The share of Bi replaced by Sb at which the lattice parameter a of BiS2 (C2/m) reaches 15.465 Å, within 0.030 Å, was determined from r2SCAN+D3(BJ) calculations performed with VASP. Runs can be performed only at the settings 0, 25, 50, 75 and 100 %, and no intermediate values are accessible.

A value of 15.714 Å resulted from the initial run at 25 %. A second run at 0 % was made to determine the direction, since the first value was too high. It yielded 15.818 Å. A straight line through the last two runs reaches the target at about 85 %. The nearest available setting, 75 %, gave 15.444 Å. The deviation from the target of 15.465 Å is smaller than the tolerance, and the search was stopped at this point.